PBEsol calculations in Quantum ESPRESSO are used to identify, among 15 crystals of space group P4mm, a crystal whose minimum direct gap equals 1.1 eV within 0.1 eV. One candidate is calculated at a time.

For each candidate, the formation energy obtained in earlier calculations is summarised in the table below.

| candidate | formation energy (eV/atom) |
|---|---|
| BaSrTi2O6 | -3.248 |
| SrTi2PbO6 | -2.832 |
| Mg2ZnCdS4 | -0.995 |
| Ca2TiSnO6 | -2.679 |
| NaNbO3 | -2.550 |
| NaTi2BiO6 | -2.496 |
| W3MoO12 | -2.149 |
| CaNbNO2 | -2.326 |
| HfSnO3 | -2.551 |
| Sr2TaGaN4 | -0.964 |
| SrZrO3 | -3.334 |
| BaTi2PbO6 | -2.799 |
| CaZrO3 | -3.284 |
| Na2Mg2CS | -0.221 |
| Ti2SnPb3O9 | -2.079 |

In previous results for crystals of space group P4mm, the formation energy and the minimum direct gap tend to move in opposite directions, so a higher formation energy is taken to indicate a smaller minimum direct gap when candidates are selected. Calculation of the first candidate, SrTi2PbO6, gives 2.4 eV. Since this result is too high, a crystal with a higher formation energy is selected next: Ti2SnPb3O9, with -2.079 eV/atom, which gives 2.1 eV. The value exceeds the target, so a candidate with a higher formation energy is chosen. For Sr2TaGaN4 (-0.964 eV/atom), 1.0 eV is obtained. With this value, the target of 1.1 eV is reached, and this crystal was taken as the answer after three runs.